Locating the biaxial strain in the (0001) plane at which Ti5C2N3 (R-3m) attains a target volume per atom

Calculations with GFN1-xTB (tblite) are used to find the biaxial strain in the (0001) plane that brings the volume per atom of Ti5C2N3 (R-3m) to 9.133 Å³, within 0.020 Å³. Calculations are available only at the following settings: -3, -2, -1 and 0 %.

An initial run at 0 % gives 9.468 Å³.

It is known that stretching a crystal usually gives it more volume. As the value so far is too high, the search moves to −1 %, which gives 9.355 Å³.

The linear estimate is −3.0 %. The nearest setting, −3 %, is calculated next and gives 9.130 Å³.

This agrees with the target within the tolerance. The search ends after three runs.